To find out at which biaxial strain in the (0001) plane the density of Rb4TiPtF12 (P-3m1) equals 4.727 g/cm³ within 0.008 g/cm³, a series of PBEsol runs was made in GPAW. We only have calculations at -2.4, -1.6, -0.8 and 0 %, so those are the settings to choose from.

At 0 %, the first result is 4.664 g/cm³.

So far the result is too low. We know that stretching a crystal usually lowers its density, so the search moves to -1.6 %. That run gives 4.745 g/cm³.

Somewhere between -1.6 % and 0 % the target is reached. A run at -0.8 %, in that range, gives 4.706 g/cm³.

The search ends without a match. The target of 4.727 g/cm³ falls between the results for -1.6 % and -0.8 %, two neighbouring settings, and neither comes close enough. The nearest is -1.6 % at 4.745 g/cm³, and a linear estimate puts the target at about -1.23 %.

Here are all the runs described above, in the order they were made.

```
strain (%),density (g/cm³)
0,4.664
-1.6,4.745
-0.8,4.706
```